The task is to find the share of Te replaced by S that brings the ionisation energy of Sb2Te3 (single layer) to 5.5 eV within 0.1 eV. To this end, calculations were performed with LDA in VASP 6.6.1. Only the settings 0, 33.3, 66.7 and 100 % are open to calculation in the present work.

The initial run was made at 33.3 % and produced 5.1 eV. To determine the direction of change, given that the value is too low, a second run was made at 100 %. It produced 5.5 eV. The run at 100 %, with 5.5 eV, satisfies the target of 5.5 eV. In total, two runs were made.